This search looked for a longitudinal speed of sound of 8.104 km/s, within 0.100 km/s, among 10 crystals that contain chromium. The longitudinal speed of sound was computed candidate by candidate with SevenNet-l3i5 in SevenNet 0.13.0.

For all candidates, the mean atomic mass was known beforehand:

| candidate | mean atomic mass (u) |
|---|---|
| MnCrS2 (P4/mmm) | 42.76 |
| Ba2TiCrO6 (P4/mmm) | 47.05 |
| HfCrN2 (P-6) | 64.62 |
| Cr8B3C (P422) | 38.37 |
| CrCo2Se4 (C2/m) | 69.39 |
| Cr3InN4 (Pm-3m) | 40.85 |
| Cr2Mo2C3 (C2/m) | 47.42 |
| ZrCrN2 (P-3m1) | 42.81 |
| MnCrAs2 (P-3m1) | 64.19 |
| Ti4CrN5 (I4/m) | 31.35 |

Among crystals that contain chromium, a higher mean atomic mass had mostly gone with a lower longitudinal speed of sound in earlier results. The search used this as a guide, within crystals that contain chromium only.

The first calculation, for Ba2TiCrO6, returned 6.590 km/s. The result lay below the target. The next candidate, Ti4CrN5, had a lower mean atomic mass (31.35 u) and gave 8.543 km/s. A linear estimate from the last two results placed the target near a mean atomic mass of 34.88 u. The closest candidate left was Cr8B3C, at 38.37 u, which gave 8.154 km/s. It matched 8.104 km/s within the tolerance, which identified it as the crystal looked for. The search took three runs.